### Picking one of the crystals that contain aluminium by its band gap

The search covers 8 crystals that contain aluminium, looking for a band gap of 6.23 eV within 0.10 eV. I calculated the band gap for one candidate at a time, with rVV10 in Quantum ESPRESSO. The structures were not relaxed with the same method. That step had been done with PBEsol beforehand. The table below gives the mean atomic mass of each candidate, which was known in advance.

```
candidate          mean atomic mass (u)
Al2Se3 (R-3c)                        58
Al2S3 (R-3c)                         30
AlGaIn2S6 (P-6m2)                    52
AlGa3O6 (Cm)                         33
ScAl4InN6 (P3m1)                     29
AlAs (rock salt)                     51
Al2O3 (R-3c)                         20
Al2Cu (I4/mcm)                       39
```

The choice is guided by earlier results for crystals that contain aluminium: in those, a higher mean atomic mass mostly came with a smaller band gap.

The first candidate is AlAs, and its band gap comes out at 0.00 eV. The result is below the target. I therefore moved to a crystal with a lower mean atomic mass, namely Al2O3 (20 u), which gives 6.24 eV. That is close enough to 6.23 eV, so the search stops with this crystal.